## Adjustment of the biaxial strain in the (001) plane for a chosen in-plane stress of ZrHfTiN3 (Imm2)

Calculations with UPET at the PET-MAD-S 1.6 level were used to find the biaxial strain in the (001) plane for which the in-plane stress of ZrHfTiN3 (Imm2) lies within 0.700 GPa of 2.945 GPa. Only a fixed set of settings could be run, namely -1.5, -0.75, +0.75 and +1.5 %.

I began at −1.5 %, which gave −7.011 GPa. It is known that more stretching needs more tensile stress. Because the current value was too low, this pointed to −0.75 % as the next setting, and the run there gave −3.416 GPa. According to a linear estimate, the target lies at about +0.58 %. The run at +0.75 %, as close to this as the settings allow, gave 3.217 GPa. Since this value lies within the tolerance, no further runs were needed, and the search took three runs in total.

The table below collects each of these runs in chronological order.

```
strain (%),in-plane stress (GPa)
-1.5,-7.011
-0.75,-3.416
0.75,3.217
```